### Finding the biaxial strain in the (10-10) plane that gives Ti4W5 (P-3m1) a target strain normal to the plane

We ask at which biaxial strain in the (10-10) plane the strain normal to the plane of Ti4W5 (P-3m1) reaches 0.71 %, within 0.20 %. We answer this with EAM calculations in LAMMPS. Calculations are available only at -2, -1, +1 and +2 %.

The initial setting is +1 %. It yields -0.81 %. The current result is too low. It is known that a crystal that is stretched in a plane usually gets thinner across it. This points to -1 %, which yields 0.83 %. This agrees with the target within the tolerance, and the search ends.